We now ask at which pressure the lattice parameter c of TaB2 (P6/mmm) reaches 3.2533 Å, to within 0.0020 Å, and we answer this with calculations using PBEsol in VASP. We should keep in mind that runs are possible only at 0, 3, 6 and 9 GPa.

We begin at 0 GPa, where the calculation yields 3.2882 Å. To correct a value that is too high, we use the fact that pressure usually shortens the lattice parameters. It points to 3 GPa as the next setting, for which we find 3.2761 Å. The straight line through the two most recent runs crosses the target at about 8.7 GPa. Taking the closest available setting, 9 GPa, we find 3.2536 Å. Since this is within the tolerance of the target, the search ends at this point.